Which of 9 crystals that contain palladium has a transverse speed of sound of 1.952 km/s, within 0.050 km/s? To find out, the transverse speed of sound was calculated for one candidate after another with PBEsol in VASP 6.6.1.

For each candidate, the known mean atomic mass is shown in the table below.

```
candidate   structure  mean atomic mass (u)
LiZrAlPd        F-43m                    58
Hf3Pd5         P4/mmm                   133
NiPdSi2        Pmn2_1                    55
Pd3Ir      Cu3Au type                   128
PdRu            P-3m1                   104
In3Pd2          P-3m1                   111
PdPt3      Cu3Au type                   173
ZnPd3            Cmmm                    96
PdP2             Pa-3                    56
```

Among crystals that contain palladium, previous results show that the transverse speed of sound is mostly lower where the mean atomic mass is higher, so the choice was guided by the mean atomic mass. I began with PdP2, which gives 3.941 km/s. Since the result is too high, I moved to PdPt3, whose mean atomic mass is higher at 173 u, and this gives 1.930 km/s. This is close enough to 1.952 km/s to meet the tolerance, so this crystal is the one that was wanted.